Task: find the pressure that brings the lattice parameter c of ScAlO3 (R3c) to 12.711 Å. The result may deviate by 0.010 Å. We compute with LDA in SIESTA 5.4.2. We can run the calculation at 0, 2.5, 5 and 7.5 GPa, and at no other setting.

At 0 GPa, the first run yields 12.903 Å. The value so far is too high. We know that pressure usually shortens the lattice parameters. The next setting is therefore 5 GPa. It gives 12.710 Å. This is within the tolerance. The search ends. For exactly 12.711 Å, interpolation gives a setting of about 4.97 GPa.